Search among crystals that contain lithium for a given band gap

Target: a band gap of 4.24 eV, within 0.20 eV, among 8 crystals that contain lithium. Each candidate is calculated in turn with PBE0 in VASP. Prior to these calculations, all structures had been relaxed with PBE+D3(BJ).

Known in advance for all candidates is the mean atomic mass, given in the following table.

```
candidate,mean atomic mass (u)
LiAuICl (Pmm2),92
LiHO (P4/nmm),8
LiInBr4 (Cmmm),74
LiAlBr4 (Cmmm),59
LiHO (Cmcm),8
LiScBr4 (Cmmm),62
LiGaBr4 (Cmmm),66
LiHO (R3m),8
```

Previous results for crystals that contain lithium indicate that a higher mean atomic mass mostly comes with a smaller band gap. Candidates were chosen with this in mind. LiInBr4 is calculated first. Its band gap comes out as 3.38 eV. To bring the result up, LiAlBr4 is calculated next, with a lower mean atomic mass of 59 u. It gives 4.31 eV. The target of 4.24 eV is met by this crystal. The search is complete after two runs.